**Which of the crystals of space group P-42m has the minimum optical phonon frequency we are after?**

This example shows how to search 8 crystals of space group P-42m for a minimum optical phonon frequency of 66.4 cm⁻¹, to within 5.0 cm⁻¹, by calculating the minimum optical phonon frequency of one candidate at a time with PET-OMAD-S+D3(BJ) in UPET 0.3.1.

Before we begin, it helps to look at the bulk modulus of each candidate, known from earlier calculations.

| candidate | bulk modulus (GPa) |
|---|---|
| Ga4SbAs2P | 68 |
| GaInB2N4 | 240 |
| Y2GaInN4 | 134 |
| In4SbAs2P | 57 |
| ScAl2GaN4 | 183 |
| ScAl2InN4 | 171 |
| YAl2GaN4 | 169 |
| YScAl2N4 | 163 |

In earlier results for crystals of space group P-42m, the bulk modulus and the minimum optical phonon frequency mostly rise together, with a higher bulk modulus going with a higher minimum optical phonon frequency. This tells us which candidate to pick.

Our first calculation is for In4SbAs2P, and it gives 42.9 cm⁻¹. That is too low, so we pick a crystal with a higher bulk modulus: Ga4SbAs2P, whose bulk modulus is 68 GPa. It gives 64.3 cm⁻¹. This is close enough, so this crystal is our answer after two runs.